Determination of the thickness of a film with (001) faces that sets the minimum direct gap of SrS (rock salt)

This search looks for the thickness of a film with (001) faces that gives SrS (rock salt) a minimum direct gap of 2.30 eV, allowing 0.01 eV. All runs are done in VASP 6.6.1 with PBEsol. Runs are possible only at the following settings: 9, 12, 14.9 and 17.9 Å.

Starting point: 17.9 Å, with a result of 2.28 eV. The first run used the outermost setting and gave a value that is too low. Only settings on one side remain, so the next run uses 12 Å. It gives 2.34 eV. Between 12 Å and 17.9 Å the value crosses the target. At 14.9 Å the result is 2.30 eV. This meets the target of 2.30 eV within the tolerance, and the search is complete after three runs.